**Finding the pressure that gives ScGaN2 (P4/mmm) a wanted volume per atom**

We want to find the pressure at which ScGaN2 (P4/mmm) attains a volume per atom of 10.51 Å³, to within 0.03 Å³. This is done with a series of calculations using SevenNet-0 in SevenNet. The settings available for the runs are limited to 0, 3, 6 and 12 GPa.

At 12 GPa, the initial run gives a value of 10.25 Å³. The result up to this point is too low. It is known that pressure lowers the volume per atom, so the setting has to be shifted accordingly, and with 3 GPa the calculation gives 10.63 Å³.

Drawing a straight line through the two latest results, we expect the target near 5.8 GPa. We therefore run at 6 GPa, the closest setting available, and obtain 10.50 Å³. That is within the tolerance around the target of 10.51 Å³, which brings the search to an end.